At which biaxial strain in the (001) plane does the maximum zone-centre phonon frequency without LO shift of AlInP2 (P-4m2) come to 390.38 cm⁻¹, within 0.70 cm⁻¹? We settle this by calculations with PBE in GPAW. Calculations are available only at the following settings: -0.8, 0, +0.8 and +1.6 %.

The search opens with a run at 0 %, which gives 400.82 cm⁻¹. The value is above the target, but a single run does not show the direction, so we try −0.8 % next and obtain 405.60 cm⁻¹.

Following a straight line through the previous two results leads to about +1.75 %, so the next run is at +1.6 %. It gives 390.77 cm⁻¹. That is close enough to the target of 390.38 cm⁻¹, and the search stops.